**Matching a required maximum zone-centre phonon frequency without LO shift within a set of crystals that contain silicon**

From 11 crystals that contain silicon, a crystal is to be identified whose maximum zone-centre phonon frequency without LO shift is 714 cm⁻¹, within 30 cm⁻¹. The maximum zone-centre phonon frequency without LO shift is obtained one candidate at a time from PBEsol calculations in Quantum ESPRESSO.

The table below lists the mean nearest-neighbour distance of each candidate, as obtained in earlier calculations.

```
candidate  structure  mean nearest-neighbour distance (Å)
BeSiN2         I-42d                                 1.75
ZrNi2Si2      I4/mmm                                 2.37
Sr2Si           Pnma                                 3.16
Ru2SiGe      Heusler                                 2.56
WSiAs         P4/nmm                                 2.56
CaSi6N8         Imm2                                 1.76
LiAg2Si      Heusler                                 2.67
SiGe             R3m                                 2.38
SnSiO4           I-4                                 1.68
Si3P4          P-43m                                 2.28
Y2Si2O7         C2/m                                 1.75
```

Among crystals that contain silicon, the maximum zone-centre phonon frequency without LO shift has in earlier results mostly fallen as the mean nearest-neighbour distance rises, and the search is guided accordingly.

Starting with Ru2SiGe, the calculated maximum zone-centre phonon frequency without LO shift is 278 cm⁻¹. As the value falls short of the target, the next candidate should have a smaller mean nearest-neighbour distance. This is CaSi6N8, at 1.76 Å, which gives 1079 cm⁻¹. A straight line through the last two results puts the target at a mean nearest-neighbour distance of about 2.12 Å. Of the crystals left, Si3P4 comes nearest, with 2.28 Å. It gives 506 cm⁻¹. Since the required mean nearest-neighbour distance should lie between 1.76 Å and 2.28 Å, as the results and the guiding rule indicate, and since no untried candidate has a mean nearest-neighbour distance in that interval, the search closes without a result. The closest value found was Si3P4's, 506 cm⁻¹.